Locating the number of layers at which MgCl2 (CdI2 type) attains a prescribed minimum direct gap

For MgCl2 (CdI2 type), the aim is to find the number of layers at which the minimum direct gap comes to 5.9 eV within 0.1 eV. Calculations with LDA, carried out in FLEUR, settle the matter. All structures had first been relaxed with rev-vdW-DF2, and the present calculations were carried out on these relaxed structures. At our disposal are runs at the settings 1, 2, 3 and 4 layers and at no others, and it is within this set that the answer has to be found.

We begin at 3 layers, where the calculation gives 5.4 eV. As the result is too low and one run is not enough to tell the direction, we try 4 layers next, which gives 5.3 eV.

Going the other way, since the last step led away from the target, we try 2 layers and obtain 5.6 eV. The direction was right but the step too small, so the next run is made further on, at 1 layer, and gives 5.8 eV. This meets the target 5.9 eV within the tolerance, which concludes the search after four runs.